## Screening films that contain gallium for a specified ionisation energy

Target: an ionisation energy of 5.42 eV ± 0.07 eV. Candidates: 14 films that contain gallium. Method: LDA, SIESTA, one candidate per run. Geometries were taken from a prior relaxation with PBEsol. The candidates and their band gap, as obtained in earlier calculations, are set out below.

```
candidate          crystal structure    film  band gap (eV)
AlGa4P5(11-20)                   R3m   3.8 Å          1.841
InGaZnO4(11-20)                  R3m   6.6 Å          1.651
AlGa4InAs6(010)                   Cm  18.2 Å          0.833
Al2GaAs2P(11-20)                P3m1   7.9 Å          1.095
Al5GaN6(10-10)                  P31m   4.7 Å          1.984
GaTlTe2(101)                  I4/mcm   7.9 Å          0.806
AlGa2In2P5(11-20)                R3m   6.0 Å          0.483
Al2Ga2GeO8(001)                 C2/m   7.6 Å          1.181
AlGa2As3(010)                   Imm2  12.1 Å          0.884
ScZnGaO4(11-20)                  R3m   6.5 Å          2.784
GaSb(110)                zinc blende   4.3 Å          0.973
GaAlN2(110)                   P4/mmm  18.6 Å          0.588
GaIn2AsP2(11-20)                P3m1   6.2 Å          0.458
MgGaInO4(11-20)                  R3m   5.0 Å          1.546
```

For films that contain gallium, previous results show that the ionisation energy is mostly higher where the band gap is larger. The next candidate is chosen with this in mind. First to be calculated is GaAlN2(110), with 4.67 eV. Below target. Next: Al2Ga2GeO8(001), larger band gap (1.181 eV). Result: 7.01 eV. The last two results, taken on a straight line, point to a band gap of about 0.778 eV. The next candidate is therefore GaTlTe2(101) (0.806 eV), giving 4.90 eV. A straight line through the last two results puts the target at a band gap of about 0.898 eV. Of the remaining candidates, AlGa2As3(010) (0.884 eV) comes nearest, and it gives 5.19 eV. This is too low, so a crystal with a larger band gap is taken next: Al2GaAs2P(11-20), with 1.095 eV. It gives 5.44 eV. That identifies the crystal in question, and the search stops here.